We look among 11 crystals of space group P4/mmm for one with a transverse speed of sound of 1.432 km/s, to within 0.100 km/s. Each candidate is calculated separately with PBEsol in VASP. For each candidate we already have the mean nearest-neighbour distance from previous calculations, as listed here:

| candidate | mean nearest-neighbour distance (Å) |
|---|---|
| ZrTaGe2 | 2.6408 |
| GeSnS2 | 2.7792 |
| BaSrZr2O6 | 2.2439 |
| Ti2NiRh | 2.5950 |
| ZrCrN2 | 2.1774 |
| K2HCl | 3.0287 |
| RbZn4As3 | 2.6440 |
| Cs2ClF | 3.2759 |
| WMoSi4 | 2.5919 |
| CuPt2W | 2.6776 |
| Ta2WMo3 | 2.7441 |

In earlier results for crystals of space group P4/mmm, candidates with a larger mean nearest-neighbour distance mostly showed a lower transverse speed of sound. That trend guides the selection here.

Starting with WMoSi4, we obtain 4.875 km/s. That is above the target, so the next candidate should have a larger mean nearest-neighbour distance: Cs2ClF, whose mean nearest-neighbour distance is 3.2759 Å. It gives 1.445 km/s. This crystal falls within the tolerance of the target, so the search ends with it.